# Search among films with (010) faces for a target ionisation energy

The question was which of 12 films with (010) faces has an ionisation energy of 5.52 eV, within 0.10 eV. We calculated the ionisation energy for one candidate at a time with PBE in Quantum ESPRESSO. From earlier calculations we had the following values of band gap for the candidates.

| candidate | crystal structure | film | band gap (eV) |
|---|---|---|---|
| Y2Sc3N5(010) | Immm | 7.0 Å | 0.2 |
| Cd3Te2Se(010) | Imm2 | 13.8 Å | 1.1 |
| LuTaO4(010) | Pc | 15.3 Å | 3.9 |
| ZnSb(010) | Pbca | 11.7 Å | 0.4 |
| AlH3(010) | Pnnm | 7.4 Å | 2.9 |
| Ga5AsP4(010) | Cm | 3.9 Å | 1.8 |
| K6Au6Ge3Se8S4(010) | – | 10 Å, S at the surface | 1.5 |
| Pb2O3(010) | P2_1/c | 8.6 Å | 1.0 |
| Ga2InN3(010) | Cm | 10.0 Å | 0.8 |
| Al2GaP3(010) | Imm2 | 11.7 Å | 1.3 |
| BiSb3Te4S2(010) | Cm | 6.3 Å | 0.2 |
| Si7Ge(010) | Cmm2 | 19.0 Å, H-capped | 0.5 |

The choice followed earlier results for films with (010) faces, in which a larger band gap was mostly accompanied by a higher ionisation energy. The first candidate was AlH3(010), and its ionisation energy came out as 6.95 eV. Too high. The next candidate, K6Au6Ge3Se8S4(010), had a smaller band gap of 1.5 eV and came out at 5.13 eV. Joining the last two results by a straight line gave a band gap of about 1.8 eV. We took Ga5AsP4(010), the nearest remaining candidate at 1.8 eV, and got 5.52 eV. The result was within the tolerance, and the search ended with this crystal.